Here we search 9 crystals of space group C222 that contain selenium for one whose lattice parameter c comes to 5.907 Å within 0.100 Å. Calculations with PBEsol in GPAW 26.7.0 are run for one candidate at a time.

For each candidate we already know the mean atomic mass, as the following table shows.

| candidate | mean atomic mass (u) |
|---|---|
| Zn3Te2Se | 88.39 |
| Mn2TeSe | 79.11 |
| Zn5TeSeS3 | 62.97 |
| Ge2BiSb3Se8 | 96.52 |
| GaGe2Sb3Se8 | 86.57 |
| InGe2Sb3Se8 | 89.79 |
| Sn2Se6C | 80.36 |
| ScGe2Sb3Se8 | 84.80 |
| Fe2TeSe | 79.57 |

Our choice was guided by earlier results for crystals of space group C222 that contain selenium, which show that those with a higher mean atomic mass mostly also have a larger lattice parameter c.

We start with GaGe2Sb3Se8. Its lattice parameter c is 7.888 Å. We need to bring the value down, so the next crystal should have a lower mean atomic mass. We pick Zn5TeSeS3 (62.97 u) and get 5.560 Å. The result is below the target. Following the rule of thumb, we turn to a higher mean atomic mass and try Mn2TeSe (79.11 u), which gives 5.927 Å. With this result the crystal meets the requirement, and the search stops.